**Adjusting share of Au replaced by Pt in RbAu (CsCl type) until the lattice parameter a matches the target**

I am searching for the share of Au replaced by Pt that brings the lattice parameter a of RbAu (CsCl type) to 4.010 Å, within 0.003 Å. Each run is a PBEsol calculation in Quantum ESPRESSO 7.5. My runs have to be done at one of 0, 6.25, 12.5 and 25 %.

I started at 0 % and got 4.018 Å. My starting point was already at the end of the range, and the result there was too high. That leaves only one direction to go, so the next run was 6.25 %, which gave 4.004 Å. I have to stop without a match. The target of 4.010 Å falls between the results for 0 % and 6.25 %, and no setting lies between those two. Neither result is close enough. 6.25 % comes nearest, at 4.004 Å. Interpolating linearly, the target would be reached at about 3.6 %.